The task: find the biaxial strain in its plane at which HfSeS (single layer) has a band gap of 0.77 eV, to within 0.01 eV. We compute with PBEsol in GPAW. A relaxation with r2SCAN provides the crystal structures used here. Runs are possible at 0, +0.8, +1.6 and +2.4 %, and at no other setting.

At 0 %, the first calculation yields 0.58 eV. We start at the end of the available settings, and the value comes out too low. The remaining settings all lie on one side, so we take +0.8 % next and find 0.68 eV. Through the last two results, a straight line hits the target near +1.52 %. At +1.6 %, the nearest setting we can use, we get 0.77 eV. That is close enough to the target 0.77 eV, and the search ends. It takes three runs in total.